The question is which share of In replaced by Al brings the lattice parameter b of GaInP2 (Cm) to 3.97 Å, within 0.01 Å. It is answered by PBEsol calculations carried out with the unnamed plane-wave code. Runs are available at 0, 33.3, 66.7 and 100 % and at no intermediate or further settings.

At 33.3 %, the first calculation gives 3.92 Å. The first value is under the target. To find which way to go, 0 % is tried next, which gives 3.97 Å. Since this is close enough to 3.97 Å, the search is complete.